**Matching the mean nearest-neighbour distance of NaSn3 (Cu3Au type) to a target by changing the share of Sn replaced by Bi**

Calculations with MACE-MPA-0 in MACE are used to find at which share of Sn replaced by Bi the mean nearest-neighbour distance of NaSn3 (Cu3Au type) comes to 3.356 Å, within 0.002 Å. Only the settings 0, 16.7, 66.7, 83.3 and 100 % can be used.

First run: 100 %, giving 3.509 Å.

The first run used a setting at one end of the range. Its result was too high. Only settings on one side remain, so the next run uses 83.3 %. It gives 3.485 Å.

The step helped but was not enough. A run further on, at 66.7 %, gives 3.457 Å.

A straight line through the last two runs reaches the target at about 7 %. The nearest available setting is 0 %. It gives 3.350 Å.

The results at 0 % and 66.7 % bracket the target. We run at 16.7 % and get 3.356 Å.

The result meets the target of 3.356 Å within the tolerance. The search ends after five runs.